At what strain along [001] under uniaxial stress does the mean nearest-neighbour distance of Si3GeSn2 (Imm2) reach 2.4877 Å, to within 0.0005 Å? Calculations with PBEsol in SIESTA 5.4.2 answer the question. The calculations can only be run at a fixed set of settings, however: -1.6, -0.8, 0, +0.8 and +1.6 %.

The opening run is made at 0 % and returns 2.4853 Å.

So far the value is too low. Since stretching a crystal usually moves its atoms apart, the next setting to try is +0.8 %, which gives 2.4878 Å.

That lies within the tolerance, and no further runs are needed.